**Searching crystals that contain zinc for a target transverse speed of sound**

Among 11 crystals that contain zinc, the workflow searches for one with a transverse speed of sound of 1.834 km/s within 0.100 km/s. The transverse speed of sound is obtained from SevenNet-l3i5 calculations in SevenNet 0.13.0, one candidate at a time. The table below lists the volume per atom of each candidate, taken from earlier calculations.

```
candidate            volume per atom (Å³)
Zn3TeO6 (R3)                         11.3
ZnCu2GeTe4 (Ama2)                    28.3
Zn2TeSe (P-4m2)                      26.5
Mg4ZnO5 (R-3m)                        9.8
Mg4ZnCd2O7 (Cm)                      11.0
Sc2ZnO4 (spinel)                     12.2
Zn2Cd2SeS3 (P3m1)                    24.0
CaZn4CdO6 (Cm)                       14.0
MgSc2ZnAl2O8 (Imm2)                  11.0
MgZn4HgO6 (Cm)                       13.3
Ca3ZnO4 (P4/mmm)                     13.2
```

Earlier results for crystals that contain zinc show that those with a larger volume per atom mostly have a lower transverse speed of sound. The next candidate is chosen with this in mind.

1. For the first candidate, Mg4ZnCd2O7, the calculation gives 3.530 km/s.
2. Since the value is too high, a candidate with a larger volume per atom is chosen next. This is Zn2TeSe, whose volume per atom is 26.5 Å³, and its result is 1.977 km/s.
3. The last two results, joined by a straight line, meet the target at a volume per atom of about 27.9 Å³. Of the remaining crystals, ZnCu2GeTe4 (28.3 Å³) is closest. It gives 1.569 km/s.

The search over three runs did not find the crystal it was looking for. Based on the guiding rule and the values obtained, its volume per atom should lie between 26.5 Å³ and 28.3 Å³. No untried candidate falls in this window. The value closest to the aim was 1.977 km/s, for Zn2TeSe.